The effective hole mass of YScInN3 (P-3m1) depends on the biaxial strain in the (0001) plane. We look for the setting that gives 0.562 mₑ, within 0.008 mₑ. Each run uses PBE in VASP 6.6.1. The runs exist for -0.75, 0, +0.75 and +1.5 %, and for no other settings.

Run one uses 0 % and yields 0.427 mₑ. This is below the target. We do not yet know the direction, so a second run at +1.5 % follows. It yields 0.581 mₑ. The target falls between the runs at 0 % and +1.5 %. We test +0.75 % in between. The result is 0.557 mₑ. This lies within the tolerance of the target, so the search ends. Between the runs, exactly 0.562 mₑ lies at about +0.906 %.